The task was to set the strain along [110] under uniaxial stress so that WSi2 (I4/mmm) had a density of 10.008 g/cm³, within 0.020 g/cm³. Calculations with PBEsol in VASP 6.6.1 answered it. We could run the calculations at -2.4, -1.2, 0, +1.2 and +2.4 % and at no other settings.

First we tried +1.2 %. That gave 9.843 g/cm³. We had a value that was too low. The physics was clear: stretching a crystal usually lowers its density. So -1.2 % came next. Its result was 10.016 g/cm³. That fell within the tolerance. No further run was needed. The runs, interpolated, put exactly 10.008 g/cm³ at about -1.09 %.